Among 9 films with (100) faces, a crystal with a net spin moment per atom of 0.34 μB, within 0.05 μB, was sought. Candidates were calculated one after another with r2SCAN in VASP 6.6.1. Prior to these calculations, PBEsol had been used to relax the crystal structures. The density of states near the Fermi level of each candidate was already known from earlier calculations and is listed below.

| candidate | crystal structure | film | DOS within 0.2 eV of the Fermi level (states/eV per atom) |
|---|---|---|---|
| Fe2As(100) | P4/nmm | 8.9 Å | 0.80 |
| Sc2InFeNi(100) | – | 7 Å, Fe at the surface | 0.75 |
| Co2Ru(100) | – | 9 Å, Co at the surface | 1.17 |
| MgMnGe(100) | P4/nmm | 3.8 Å | 0.60 |
| CoNi2Cu2Rh(100) | – | 12 Å, Rh at the surface | 0.83 |
| CoRuSi2(100) | P2_1 | 9.1 Å | 0.41 |
| Fe5Ni2(100) | C2/m | 4.1 Å | 0.88 |
| MnCrAl2Ge2(100) | – | 8 Å, Cr at the surface | 0.51 |
| VRh2Sn(100) | I4/mmm | 6.0 Å | 0.85 |

Earlier results for films with (100) faces showed that those with a higher density of states near the Fermi level mostly had a larger net spin moment per atom, and this guided the choice of candidates. For the first candidate, CoNi2Cu2Rh(100), the calculation gave a net spin moment per atom of 0.59 μB. This was too high, so a crystal with a lower density of states near the Fermi level was tried next: Sc2InFeNi(100), with a density of states near the Fermi level of 0.75 states/eV per atom. It gave 0.36 μB. It was thus the crystal the search had aimed at, and no further candidates were examined.